## Worked exercise: searching films with (100) faces that contain phosphorus for a given ionisation energy

Calculations with LDA in GPAW 26.7.0, one candidate at a time, are used to find which of 12 films with (100) faces that contain phosphorus has an ionisation energy of 5.467 eV, within 0.030 eV. Before these calculations, the structures were relaxed with a different method, PBEsol. Earlier calculations give the band gap of each candidate, listed in the table below.

```
candidate         crystal structure                    film  band gap (eV)
Ga5As3P2(100)                  Imm2                   7.9 Å            1.0
In3SbP2(100)                  I-4m2                   8.6 Å            0.6
Al5As2P3(100)                  Imm2                   7.9 Å            1.3
Ga3AsP2(100)                 Cmc2_1                  17.5 Å            1.2
GaIn2P3(100)                  I-4m2                   4.0 Å            1.4
Ga2InP3(100)                  I-4m2                   5.9 Å            0.2
Ga5Sb3AsP(100)                    –   8 Å, P at the surface            0.8
Al2GaP2N(100)                  Imm2                   5.4 Å            0.2
Al2InAs2P(100)                I-4m2                   4.1 Å            1.5
AlGa2P3(100)                   Imm2                   3.9 Å            1.9
Ca2ZrGeB2P2(100)                  –  8 Å, Zr at the surface            0.3
Ga2AsP(100)                   P-4m2                  17.7 Å            0.8
```

Among films with (100) faces that contain phosphorus, a larger band gap mostly goes with a higher ionisation energy, according to earlier results. This helps us choose the next candidate. We start with Ga2InP3(100). The calculation gives 5.388 eV. The value falls short, which points to a crystal with a larger band gap. For Ca2ZrGeB2P2(100) (band gap 0.3 eV) the calculation yields 3.433 eV. The value for Ca2ZrGeB2P2(100) is further from the target than before. This shows that the band gap alone does not fix the result, and the search continues. Since the value is too low, we look for a larger band gap. AlGa2P3(100), at 1.9 eV, gives 5.920 eV. The linear estimate from the last two results is a band gap of about 1.6 eV. We take Al2InAs2P(100), whose band gap of 1.5 eV is nearest, and obtain 5.471 eV. The result fits the target of 5.467 eV, so this is the crystal we wanted. In all, the search took four runs.